The mean nearest-neighbour distance of MoN (P6_3/mmc) depends on the shear strain between [0001] and [11-20]. Target: 2.1212 Å, tolerance 0.0020 Å. Each run is a MACE-MPA-0 calculation in MACE. The calculations cover 0, +1.5, +3 and +4.5 %. No other settings are available.

First run, at 0 %: 2.1589 Å. Too high on the first run, which used an end setting. The remaining settings all lie on one side. Next: +3 %. Result: 2.1327 Å. By a straight line through the last two results, the target lies at about +4.3 %. Closest setting: +4.5 %. It gives 2.1202 Å. The result is close enough to 2.1212 Å. The search ends here, after three runs.

All runs are listed below in the order they were made.

| strain (%) | mean nearest-neighbour distance (Å) |
|---|---|
| 0 | 2.1589 |
| 3 | 2.1327 |
| 4.5 | 2.1202 |